For Mg4SiSnO8 (P2/m), the pressure is to be found at which the band gap equals 3.91 eV within 0.03 eV. To this end, a series of calculations is performed in GPAW with PBE. Runs were possible at 0, 3, 6 and 12 GPa only, and the discussion below is confined to these settings.

As a starting point, the calculation at 0 GPa gives 3.39 eV. The value obtained at the extreme setting used first is too low. This leaves only the settings on one side to be examined, beginning with 6 GPa, for which the calculation gives 3.71 eV. A linear estimate based on the last two runs places the target near 9.8 GPa. The closest setting that can be used is 12 GPa, and there the result is 3.92 eV. The result agrees with the target of 3.91 eV to within the tolerance, so no further runs are required.